# Screening films with (010) faces that contain antimony for a target surface energy

The question was which of 13 films with (010) faces that contain antimony had a surface energy of 0.711 J/m², within 0.020 J/m². I calculated the surface energy for one candidate at a time with SevenNet-l3i5 in SevenNet.

For each candidate, the mean nearest-neighbour distance from earlier calculations is shown in the table.

| candidate | crystal structure | film | mean nearest-neighbour distance (Å) |
|---|---|---|---|
| GaAlSb2(010) | Pmc2_1 | 22.5 Å | 2.667 |
| CuSbSe2(010) | Pnma | 10.1 Å | 2.443 |
| Ga3SbAs2(010) | Imm2 | 18.8 Å | 2.512 |
| AuSn2Sb2(010) | Aea2 | 6.6 Å | 2.756 |
| Ga2In2SbAs3(010) | Cm | 8.4 Å | 2.556 |
| CdSb(010) | Pbca | 4.1 Å | 2.869 |
| Al2B2SbAs3(010) | Cm | 7.4 Å | 2.197 |
| FeSbS(010) | P2_1/c | 5.8 Å | 2.315 |
| Li3Zn2SbO6(010) | C2/m | 4.6 Å | 1.973 |
| Al5GaSb6(010) | Cm | 19.8 Å | 2.673 |
| FeSb2(010) | Pnnm | 12.9 Å | 2.546 |
| Ga4SbAs3(010) | Cm | 10.2 Å | 2.481 |
| AlIn4Sb5(010) | Cm | 6.9 Å | 2.784 |

For films with (010) faces that contain antimony, a larger mean nearest-neighbour distance had mostly gone with a lower surface energy in earlier results. I chose candidates with that in mind. The search began with Ga3SbAs2(010), for which I got 0.558 J/m². That was too low, so I took a crystal with a smaller mean nearest-neighbour distance next: FeSbS(010), with a mean nearest-neighbour distance of 2.315 Å. It gave 0.712 J/m². That matched the target of 0.711 J/m² within the tolerance, which made this crystal the answer.